For MnFe2 (Fmmm), runs with PBE in VASP 6.6.1 were used to locate the biaxial strain in the (010) plane that gives a Fermi velocity of 3.063 ×10⁵ m/s ± 0.008 ×10⁵ m/s. Results exist for the settings -1.6, -0.8, 0, +0.8 and +1.6 % only. Intermediate settings were not computed.

Starting at 0 %, the value obtained is 3.041 ×10⁵ m/s.

The result lies below the target. To establish the direction, a second calculation is performed at -0.8 %, which yields 3.080 ×10⁵ m/s. No setting meets the tolerance. The target of 3.063 ×10⁵ m/s lies between the results for the neighbouring settings -0.8 % and 0 %, but neither is close enough. The closer of the two is -0.8 %, with 3.080 ×10⁵ m/s. A straight line between the two results reaches the target at about -0.45 %.